### Selection of crystals of three elements by shear modulus

The question addressed here is which of 14 crystals of three elements has a shear modulus of 20.6 GPa, within 3.0 GPa. The shear modulus is calculated for one candidate at a time with SevenNet-0+D3(BJ) in SevenNet.

The table below lists the volume per atom of every candidate, taken from earlier calculations.

| candidate | volume per atom (Å³) |
|---|---|
| LiInO2 (P4_12_12) | 13.544 |
| BaInAs (P3m1) | 31.925 |
| In3As2P (I-4m2) | 27.287 |
| TaNb5O15 (P1) | 13.239 |
| LuGaO3 (C2/m) | 12.917 |
| Bi2Te2Se (Cm) | 32.009 |
| LuTaO4 (P2_1) | 11.536 |
| PtSn2S6 (C2/m) | 20.653 |
| Nb4Cu2O11 (C2/m) | 14.108 |
| Sc6GaN7 (Immm) | 10.921 |
| In2TeSe (P3m1) | 32.371 |
| In5Sb4As (Imm2) | 33.637 |
| BaLiF3 (cubic perovskite) | 12.986 |
| Ga3InS4 (P3m1) | 22.631 |

Among crystals of three elements, previous calculations indicate that a larger volume per atom generally accompanies a lower shear modulus. The search is directed accordingly.

The initial candidate, Nb4Cu2O11, gives a value of 13.9 GPa. As the result is too low, BaLiF3 is chosen next, its volume per atom of 12.986 Å³ being smaller. It produces 38.5 GPa. This result is too high, so a crystal with a larger volume per atom is taken next: LiInO2, whose volume per atom is 13.544 Å³. It gives 21.7 GPa. The value lies within the tolerance of the target, and the crystal sought has been identified after three runs.